### Selecting one of the crystals that contain germanium by its effective electron mass

To find which of 9 crystals that contain germanium has an effective electron mass of 0.574 mₑ within 0.010 mₑ, I calculated the candidates one by one with LDA in VASP 6.6.1.

Each candidate's minimum direct gap was already available from earlier calculations. I list them here.

```
candidate          minimum direct gap (eV)
ZrHfSiGeO8 (P-1)                       1.4
Sc2GeSnO7 (Cm)                         3.7
Hf3Ge3N8 (Pm)                          1.6
GaInGeO4 (R3m)                         1.7
ThGeO4 (I4_1/a)                        4.1
HfGe2SnO8 (I-4m2)                      2.5
ZrHfGe2O8 (I-4m2)                      4.1
Si3GeO8 (C2)                           4.8
ZrSiGe2O8 (C2/m)                       2.4
```

Earlier results for crystals that contain germanium show that those with a larger minimum direct gap mostly have a larger effective electron mass. I used this to guide the choice of the next candidate. Starting with Sc2GeSnO7, I obtain 0.510 mₑ. Since the result falls short of the target, the next candidate has a larger minimum direct gap. I took ThGeO4 (4.1 eV) and obtained 0.562 mₑ. To raise the result, I turned to Si3GeO8, which has a larger minimum direct gap of 4.8 eV. Its result is 0.567 mₑ. The search therefore ends here, with this crystal as the one sought.